### Biaxial strain in the (0001) plane and the volume per atom of SiGe5Sn3C9 (P31m)

This section asks one question. What biaxial strain in the (0001) plane gives SiGe5Sn3C9 (P31m) a volume per atom of 13.04 Å³, within 0.04 Å³? Runs with SevenNet-0 in SevenNet settle it. The calculations can be done at -2, -1, 0, +1 and +2 % only.

The first run, at 0 %, gives 13.47 Å³. The current result is too high. Because stretching a crystal usually gives it more volume, the search turned to -2 %, which gave 13.07 Å³. This is close enough to the target of 13.04 Å³. The search stops here.